Which biaxial strain in the (100) plane brings the density of Zn3P2 (P4_2/nmc) to 5.0 g/cm³, within 0.1 g/cm³? Calculations with PBEsol in VASP can answer this. The available settings are limited to -3, 0, +1.5 and +3 %, so the answer has to be taken from among these.

At +1.5 %, the calculation gives 4.7 g/cm³.

At this point the result is too low. It is known that stretching a crystal usually lowers its density, so the search moves to 0 %. This gives 4.8 g/cm³.

Linearly, the target would be reached at about −3.0 %. The nearest setting available is −3 %, and it yields 5.0 g/cm³.

This meets the target within the tolerance. The search is complete after three runs.